The aim here is a volume per atom of 12.26 Å³ for InNi6As (P4/mmm), accurate to 0.01 Å³, and the setting to vary is the biaxial strain in the (001) plane. All runs use PBE in VASP. It is worth stating the constraint explicitly: the only settings available for runs are -1.5, -1, -0.5 and 0 %.

Starting at 0 %, we find 12.31 Å³. The value so far is too high. Since stretching a crystal usually gives it more volume, the next setting should lie on the side this indicates, and so we take -0.5 %, which gives 12.26 Å³. That meets the tolerance, and we can stop after two runs.